Which strain along [111] under uniaxial stress gives AlCo (CsCl type) a density of 6.341 g/cm³? A result within 0.008 g/cm³ counts as a hit. Runs are made with PBEsol in VASP 6.6.1. Settings in between cannot be run. The allowed settings are 0, +1.5, +3 and +4.5 %.

At +4.5 %, the first run gives 6.174 g/cm³.

The result so far is too low. We know that stretching a crystal usually lowers its density. So the next run uses +1.5 %. It gives 6.284 g/cm³.

A straight line through the last two runs reaches the target at about -0.1 %. The nearest available setting is 0 %. It gives 6.343 g/cm³.

The result agrees with 6.341 g/cm³ within the tolerance. The search ends after three runs.